The question is which share of Al replaced by Ga brings the lattice parameter c of MnAl (P4/mmm) to 3.5282 Å, within 0.0008 Å. It is answered by PET-OMat-S calculations carried out with UPET. Runs are available at 0, 5, 10 and 25 % and at no intermediate or further settings.

The run at 10 % is the first and gives 3.5349 Å. The first value exceeds the target. To find which way to go, 5 % is tried next, which gives 3.5305 Å. The change was in the right direction but too small. Going further, to 0 %, gives 3.5263 Å. The target of 3.5282 Å lies between the results for 0 % and 5 %, which are neighbouring settings, but neither result is within the tolerance. The closest is 0 %, with 3.5263 Å. A straight line between the two results reaches the target at about 2.3 %.